Calculations with PBEsol in GPAW 26.7.0 are used to determine the share of Al replaced by In at which Al2O3 (R-3c) attains a mean nearest-neighbour distance of 1.9375 Å, to within 0.0100 Å. Only the settings 0, 25, 50, 75 and 100 % are open to calculation, which means that the value in question has to be located within this fixed set.

At 25 %, the starting point, the result is 1.9035 Å. As the result is too low and one run is not enough to tell the direction, we try 0 % next, which gives 1.8686 Å. Taking the last two results as lying on a straight line gives an estimate of about 49 % for the target. The closest setting available is 50 %, where the calculation gives 1.9382 Å. That is close enough to 1.9375 Å, so no further run is needed.